The question is which of 12 crystals that contain tellurium has an effective hole mass of 0.104 mₑ, within 0.020 mₑ. We calculate the effective hole mass one candidate at a time, with PBEsol in FLEUR MaX-R8.1. Before choosing, we list the minimum direct gap of each candidate, which earlier calculations have already provided.

| candidate | structure | minimum direct gap (eV) |
|---|---|---|
| PbTe | rock salt | 0.633 |
| ZnPbTeSe | P3m1 | 0.965 |
| YAgTeS | R3m | 1.568 |
| BaSrMgTeO6 | F-43m | 2.297 |
| MgTe | NiAs type | 1.945 |
| KLaTe2 | R-3m | 2.040 |
| CsLiTe | P4/nmm | 2.288 |
| MgCdTe2 | P3m1 | 1.279 |
| BaTe | rock salt | 1.818 |
| CdTe | zinc blende | 0.642 |
| KNaAl2Te4 | I422 | 1.489 |
| Zn4Te2SeS | Amm2 | 0.844 |

In earlier results for crystals that contain tellurium, the minimum direct gap and the effective hole mass mostly rise together: a larger minimum direct gap tends to come with a larger effective hole mass. This informs which candidate we take. First we calculate YAgTeS and obtain 0.234 mₑ. Too high. The next candidate, MgCdTe2, has a smaller minimum direct gap of 1.279 eV and gives 0.297 mₑ. With MgCdTe2, the value went the wrong way despite the rule of thumb. Evidently the minimum direct gap is not the only factor, and the search goes on. Since the value is too high, we pick a candidate with a smaller minimum direct gap. That is Zn4Te2SeS, at 0.844 eV, which yields 0.205 mₑ. The result exceeds the target. Next comes PbTe, with a smaller minimum direct gap of 0.633 eV, and it gives 0.100 mₑ. The search is complete after four runs, since this crystal meets the requirement.